Which pressure brings the volume per atom of HfAu2 (I4/mmm) to its target value

At what pressure does the volume per atom of HfAu2 (I4/mmm) come to 18.082 Å³, within 0.060 Å³? To answer this, we ran calculations with r2SCAN in VASP 6.6.1 at a sequence of settings. The calculations could only be carried out at 0, 3, 6 and 9 GPa, so the answer has to be read from these settings.

A first run at 3 GPa yielded 17.965 Å³. The value obtained so far was too low, and since pressure lowers the volume per atom, the search moved to 0 GPa, which gave 18.271 Å³. With the neighbouring settings 0 GPa and 3 GPa bracketing the target of 18.082 Å³ but neither result within the tolerance, the search concluded without success. Of the two, 3 GPa came nearest, at 17.965 Å³. Linear interpolation between them gives an estimate of about 1.9 GPa.